The question is at which biaxial strain in the (001) plane the in-plane stress of V (bcc) reaches -1.1 GPa, within 0.2 GPa. We answer it with r2SCAN calculations in the unnamed plane-wave code. The available runs are at -1, -0.5, +0.5 and +1 % only.

At -1 % the result is -2.4 GPa. So far the result is too low. The physics helps here: more stretching needs more tensile stress. Following that, we run +0.5 % and obtain 1.2 GPa. A linear estimate through the last two runs points to about -0.46 %. We run the nearest setting, -0.5 %, and obtain -1.2 GPa. That is inside the tolerance. No further runs are needed.

Here are all of those runs together, in the order we ran them.

```
strain (%)  in-plane stress (GPa)
-1                           -2.4
0.5                           1.2
-0.5                         -1.2
```